**Search over biaxial strain in the (001) plane for a target volume per atom of MnCdSeS (Cm)**

For MnCdSeS (Cm), the biaxial strain in the (001) plane was sought at which the volume per atom equalled 25.526 Å³ to within 0.010 Å³. The volume per atom was calculated with optB88-vdW using SIESTA 5.4.2. Runs were possible only at the following settings: -1.5, -1, -0.5 and 0 %.

The first run, at -0.5 %, gave 25.623 Å³.

The current value was too high, and because stretching a crystal usually gives it more volume, the search turned to the side this implied. At -1 % the result was 25.526 Å³. This value satisfied the tolerance set for the target, and the search finished after two runs in total.